Using PBEsol in GPAW 26.7.0, we search for the strain along [010] under uniaxial stress at which the density of HfGe3O8 (Immm) equals 6.965 g/cm³ within 0.007 g/cm³. At present, runs can be done only at -1.5, -0.75, 0, +0.75 and +1.5 %.

Starting at 0 % gives 7.032 g/cm³.
The value so far is too high. Since stretching a crystal usually lowers its density, the next run used +0.75 %, which gave 6.999 g/cm³.
A linear estimate from the last two runs puts the target near +1.52 %. We run at +1.5 %, the closest available setting, and get 6.965 g/cm³.
The target, 6.965 g/cm³, is met within tolerance. Search complete.